Question: for which biaxial strain in the (001) plane is the mean nearest-neighbour distance of Si3GeO8 (P2/m) equal to 1.800 Å, within 0.001 Å? I settle it with calculations at the PBEsol level in VASP. The settings available to me are 0, +1, +2 and +3 %, and nothing in between.

Starting at +2 %, I get 1.810 Å. So far the value is too high. From physics, stretching a crystal usually moves its atoms apart. I therefore continue with 0 %, and the result is 1.792 Å. A straight line through the last two runs reaches the target at about +0.9 %. The nearest available setting is +1 %, which gives 1.800 Å. That is close enough to the target of 1.800 Å, and I stop.